The aim is to find the biaxial strain in the (0001) plane that brings the maximum zone-centre phonon frequency without LO shift of SiC (P6_3mc) to 932 cm⁻¹, within 1 cm⁻¹. This is done by a sequence of calculations with PBEsol in VASP. The settings open to calculation are restricted to -2.4, -1.6, -0.8 and 0 %.

A value of 906 cm⁻¹ results from the first run, at 0 %.
The first run was made at the outermost setting available, and the value it gave lies below the target. Only settings on one side therefore remain, and the next run is made at −1.6 %, which gives 922 cm⁻¹.
From a straight line through the two most recent results, the target is expected at about −2.60 %. At −2.4 %, the closest setting available, 932 cm⁻¹ is obtained.
Since this falls within the tolerance, the search is complete, three runs having been made.